Search over share of Cl replaced by Br for KCl (CsCl type). Target volume per atom: 30.418 Å³ ± 0.200 Å³. Method PBEsol, program VASP 6.6.1. The available settings are 0, 25, 50, 75 and 100 %, and no others can be run.

At 50 % the result is 28.427 Å³. Result too low, direction unknown. At 25 %: 27.316 Å³. Straight-line estimate: 95 %. Next run at 100 %, the nearest available, returns 30.497 Å³. The target is met within tolerance after three runs. No further runs.